We want the density of Li4NCl (R-3m) to equal 1.703 g/cm³, within 0.006 g/cm³. The setting we vary is the biaxial strain in the (0001) plane. Each run is a PBE calculation in CP2K 2026.2. Keep in mind that only a few settings are available. They are -3, -2, -1 and 0 %.

At 0 %, the first calculation yields 1.664 g/cm³.

The current value is too low. Here the physics helps, since stretching a crystal usually lowers its density. The next setting is therefore -2 %. It gives 1.721 g/cm³.

A straight line through the two latest points crosses the target at roughly -1.4 %. So we go to -1 %, the nearest setting. This gives 1.692 g/cm³.

We are left with two neighbouring settings, -2 % and -1 %. Their results enclose the target, 1.703 g/cm³. Still, neither is close enough. The best we have is -1 %, which gives 1.692 g/cm³. A linear estimate puts the target at about -1.4 %.

For reference, the following table collects all the runs in the order we made them.

\begin{tabular}{lr}
\hline
strain (\%) & density (g/cm³) \\
\hline
0 & 1.664 \\
-2 & 1.721 \\
-1 & 1.692 \\
\hline
\end{tabular}